## Which of the crystals that contain aluminium has the minimum direct gap we need

I went looking among 12 crystals that contain aluminium for one with a minimum direct gap of 0.58 eV (tolerance 0.10 eV), running GPAW 26.7.0 with PBEsol on one candidate after another.

Here is the formation energy for each candidate, taken from earlier calculations:

| candidate | structure | formation energy (eV/atom) |
|---|---|---|
| Al2S3 | R-3c | -1.11 |
| SrHfAl2O6 | I-42m | -3.07 |
| Al3BN4 | P3m1 | -1.17 |
| La2YAlO6 | P4/mmm | -3.15 |
| AlIn4As2P3 | Cm | -0.27 |
| KZr2AlO6 | Amm2 | -2.86 |
| AlInO3 | Cm | -2.19 |
| Na2AlGaTe4 | Pc | -0.58 |
| Al2Ga3Sb5 | Imm2 | -0.12 |
| ZrAl2PbO6 | R32 | -2.60 |
| ScAlSb2O6 | C2/m | -2.07 |
| Al3AsP2 | C222 | -0.52 |

Earlier results for crystals that contain aluminium show that those with a higher formation energy mostly have a smaller minimum direct gap, so I used that to guide my choice.

First up was Na2AlGaTe4, at 1.70 eV. The result exceeded the target, and a candidate with a higher formation energy was chosen, Al2Ga3Sb5 at -0.12 eV/atom. This gave 0.53 eV. So this one fits, and I did not need to look further.